Which of 9 crystals of space group P-3m1 has a maximum zone-centre phonon frequency without LO shift of 668.1 cm⁻¹, to within 30.0 cm⁻¹? The maximum zone-centre phonon frequency without LO shift is calculated for one candidate at a time, with PBEsol in the unnamed code. The table below lists the mean nearest-neighbour distance of every candidate, taken from earlier calculations.

| candidate | mean nearest-neighbour distance (Å) |
|---|---|
| MnAg2N2 | 2.164 |
| HfNb2 | 2.851 |
| Nb2Mo | 2.764 |
| Hf2TiC2N | 2.228 |
| Hf3SnPb2O9 | 2.190 |
| CrFeSe2 | 2.522 |
| CoAuSn2 | 2.604 |
| Ge3C | 2.099 |
| CuIr | 2.579 |

In earlier results for crystals of space group P-3m1, crystals with a larger mean nearest-neighbour distance have usually had a lower maximum zone-centre phonon frequency without LO shift. The search makes use of this trend.

For CrFeSe2, the first candidate, the calculated maximum zone-centre phonon frequency without LO shift is 217.6 cm⁻¹. Too low. A smaller mean nearest-neighbour distance should help, so Ge3C is next, with a mean nearest-neighbour distance of 2.099 Å. It gives 896.9 cm⁻¹. From a straight line through the two most recent results, we need a mean nearest-neighbour distance of about 2.241 Å. Hf2TiC2N, with 2.228 Å, is the closest of the remaining candidates and gives 668.3 cm⁻¹. The target of 668.1 cm⁻¹ is met within the tolerance, so this is the crystal we wanted.